# Finding the share of Al replaced by Cu that sets the Debye temperature of Al (fcc)

This search looks for the share of Al replaced by Cu at which Al (fcc) has a Debye temperature of 433.37 K, within 3.00 K. Each run uses PBEsol in the unnamed code. Runs are available only at 0, 25, 75 and 100 %.

The first setting is 25 %. It gives 423.94 K.
The value falls short of the target. With only one run the direction is unclear. At 0 %, the second run gives 432.27 K.
The search finished after two runs. The last result is within the tolerance.